Among 12 crystals that contain zinc, one with a band gap of 1.7 eV to within 0.1 eV is sought. Each candidate in turn is calculated with HSE06@PBE in GPAW. Before these calculations, the structures were relaxed with r2SCAN. The mean atomic mass of each candidate is already known and is listed below.

```
candidate,structure,mean atomic mass (u)
Zn5CdTe6,Cm,100
Zn5HgS6,Pm,60
Zn2BeS3,P3m1,39
Zn3HgS4,Pm,66
ZnAl2Se4,I-4,62
ZnCd2HgS4,Pc,77
ZnIn4CdSe8,C2,91
Na3LiZn2S4,Imm2,33
Mg3Zn3Se4S2,P-4m2,54
ZnS,NiAs type,49
ZnSnO3,R-3,46
MgZnO2,Pmm2,30
```

Previous results for crystals that contain zinc show mean atomic mass and band gap mostly moving in opposite directions, those with a higher mean atomic mass having a smaller band gap. This guides the selection.

1. The search starts with ZnSnO3, which gives 3.3 eV.
2. To bring the value down, a crystal with a higher mean atomic mass is needed. ZnIn4CdSe8, with 91 u, gives 1.7 eV.

The value matches 1.7 eV within the tolerance, so this is the crystal sought.